The task was to find the pressure that brought the band gap of W2TeO9 (Cmmm) to 2.282 eV, within 0.004 eV. Calculations were done with HSE06@PBE in GPAW. The geometries used here came from an earlier relaxation with PBE. The search was limited to the settings for which runs were possible, namely 0, 2.5, 5 and 10 GPa.

A first run at 0 GPa gave 2.247 eV. Because the first run, at an extreme setting, already gave a value that was too low, the search could only move in one direction. 2.5 GPa came next and gave 2.270 eV. The last step went the right way but not far enough, so the next run was at 5 GPa. It gave 2.292 eV. The search ended without a match. 2.5 GPa and 5 GPa were adjacent settings whose results bracketed 2.282 eV, yet both fell outside the tolerance. 5 GPa came closest with 2.292 eV. Linear interpolation put the target at roughly 3.9 GPa.